With EAM in LAMMPS, the Young's modulus of 12 crystals that contain gold is calculated in turn to find one within 2.00 GPa of 90.68 GPa. Earlier calculations give the volume per atom of each candidate:

| candidate | structure | volume per atom (Å³) |
|---|---|---|
| TiAu4Pt4 | Cm | 16.1 |
| CuAu7 | Fm-3m | 16.4 |
| Ag2AuPd | Pmm2 | 16.3 |
| FeCo2Au4 | R-3m | 14.6 |
| AgAu4 | R-3m | 16.9 |
| CuAu2Pt3 | C2/m | 14.9 |
| Ag2Au2Pt | P2/m | 16.3 |
| Ag6Au | R-3 | 17.0 |
| FeCoAu | Pmm2 | 13.2 |
| TiAu7Pt | Imm2 | 17.0 |
| Zr4CoAu | I422 | 20.5 |
| Au7W | Im-3m | 17.3 |

In earlier results for crystals that contain gold, volume per atom and Young's modulus mostly move in opposite directions, a larger volume per atom coming with lower values of Young's modulus. The next candidate is chosen accordingly. First comes Zr4CoAu, which gives 37.47 GPa. That is too low, so a crystal with a smaller volume per atom comes next: Ag6Au, with 17.0 Å³. It gives 87.31 GPa. Linear estimate from the last two results: a volume per atom of about 16.8 Å³. Next is AgAu4, nearest at 16.9 Å³, giving 83.48 GPa. The result for AgAu4 moved away from the target, against the rule of thumb, so the volume per atom is not all that counts. The search goes on. With the result below the target, we turned to CuAu7, whose volume per atom of 16.4 Å³ is smaller. It yielded 91.50 GPa. The search therefore ends here with the crystal sought.